# Search among crystals that contain zirconium for a set formation energy

Among 10 crystals that contain zirconium, we look for a formation energy of −3.3760 eV/atom within 0.0400 eV/atom, calculating one candidate after another with r2SCAN in VASP 6.6.1.

For each candidate, the volume per atom is known from earlier calculations and is shown below.

```
candidate              volume per atom (Å³)
ZrTi3O8 (P-42m)                       10.19
ZrTa2N3 (P-3m1)                       11.09
ZrSi (NiAs type)                      20.78
ZrTiSi2 (Pmn2_1)                      16.23
ZrWS4 (Pc)                            19.32
ZrMoC2 (P4/mmm)                       11.58
ZrTi6PtSi8 (Pm)                       15.15
ZrGaAu (half-Heusler)                 20.48
ZrSnSe2S2 (Cm)                        25.60
Ba3Zr3In2C2 (P-4m2)                   25.99
```

The choice is guided by earlier results for crystals that contain zirconium: where the volume per atom is larger, the formation energy is mostly higher as well.

1. We begin with Ba3Zr3In2C2, which gives 0.0014 eV/atom.
2. Since the value is above the target, we turn to ZrTi3O8, with a smaller volume per atom of 10.19 Å³. It returns −3.3746 eV/atom.

This crystal falls within the tolerance and is therefore the match. The search took two runs.